We look for a crystal among 8 crystals that contain tin with a minimum direct gap of 1.486 eV, to within 0.080 eV. Each run covers one candidate, with rev-vdW-DF2 in VASP 6.6.1. Known formation energy of the candidates, from earlier calculations:

```
candidate         formation energy (eV/atom)
SnO (Cmc2_1)                           -1.33
CdGe2SnO4 (Cm)                         -1.20
CaSnCl4 (P4/nmm)                       -1.69
MgGe2SnS5 (P3m1)                       -0.59
CdSnO2 (Cm)                            -1.19
Sn3SO6 (Cmcm)                          -1.46
Zn5Sn3TeSe7 (Pm)                       -0.40
Pt2SnSe4S2 (C2)                        -0.42
```

Earlier results show that for crystals that contain tin the formation energy and the minimum direct gap mostly move in opposite directions: a higher formation energy, a smaller minimum direct gap. The choice follows this rule.

CaSnCl4 comes first and gives 3.135 eV. The result is above the target, so the next candidate has a higher formation energy. MgGe2SnS5, at -0.59 eV/atom, gives 0.535 eV. Since the value is too low, we pick CdSnO2, whose formation energy is lower at -1.19 eV/atom. The result is 1.507 eV. This crystal fits the target within tolerance, so the search stops here.